The task here is to find the biaxial strain in the (0001) plane at which Hf2TiTe2Se4 (P3m1) has a density of 6.79 g/cm³, allowing 0.01 g/cm³ either way. The calculations use r2SCAN+D3(BJ) in VASP. The settings at which I am able to carry out runs are 0, +0.8, +1.6 and +2.4 %.

My first run is at 0 %. The result is 6.96 g/cm³.

My result is too high at this point. Since stretching a crystal usually lowers its density, the next setting should be +1.6 %. It gives 6.79 g/cm³.

This is within the tolerance, so the search ends here.